**Search among films that contain palladium for a specified net spin moment per atom**

This memo reports a search among 9 films that contain palladium for one with a net spin moment per atom of 1.32 μB, to within 0.06 μB. Candidates are calculated one after another with PBE using Quantum ESPRESSO. Known values of the density of states near the Fermi level, from earlier calculations, are as follows.

| candidate | crystal structure | film | DOS within 0.2 eV of the Fermi level (states/eV per atom) |
|---|---|---|---|
| CoNiPd(11-20) | P3m1 | 5.3 Å | 1.245 |
| MnCoNiPd(110) | Pmm2 | 8.6 Å | 0.942 |
| MnFeNiPd(100) | Ama2 | 4.3 Å | 0.995 |
| Ni2Pd(101) | I4/mmm | 5.2 Å | 1.915 |
| Fe3CoPd(0001) | – | 8 Å, Pd at the surface | 0.957 |
| MnCo2Pd(110) | P4mm | 3.9 Å | 1.201 |
| Ni3Pd2(100) | C2/m | 7.4 Å | 1.725 |
| Co2Pd(10-10) | P6_3/mmc | 14.5 Å | 1.260 |
| NiPd(10-10) | P-3m1 | 7.0 Å | 1.749 |

Among films that contain palladium, a higher density of states near the Fermi level has mostly gone with a smaller net spin moment per atom in earlier results, and the search uses this as a guide.

Starting with NiPd(10-10) gives a net spin moment per atom of 0.54 μB. Next, Co2Pd(10-10), picked for its lower density of states near the Fermi level of 1.260 states/eV per atom because the last value was too low. It returns 1.41 μB. Too high. Moving to a higher density of states near the Fermi level, the next candidate is Ni3Pd2(100) (1.725 states/eV per atom), which gives 0.61 μB. After three runs, the search ends without a candidate. The guiding rule and the data collected place the required density of states near the Fermi level between 1.260 states/eV per atom and 1.725 states/eV per atom, and no remaining untried candidate lies there. Closest result: Co2Pd(10-10), with 1.41 μB.